Which pressure gives NbN (WC type) a change in volume per atom of −1.8 %, within 0.1 %? Runs with r2SCAN in GPAW 26.7.0 settle it. You can run the calculation at 3, 6, 9 and 12 GPa, but at no other setting.

At 3 GPa, the first result is −0.9 %. The first run used an end setting of the range and its result was too high, so only settings on one side remain. The next is 9 GPa, which gives −2.6 %. From a straight line through the last two points, the target lies at about 6.2 GPa. At 6 GPa, the nearest available setting, the run gives −1.7 %. That meets the target −1.8 % within the tolerance. Search complete after three runs.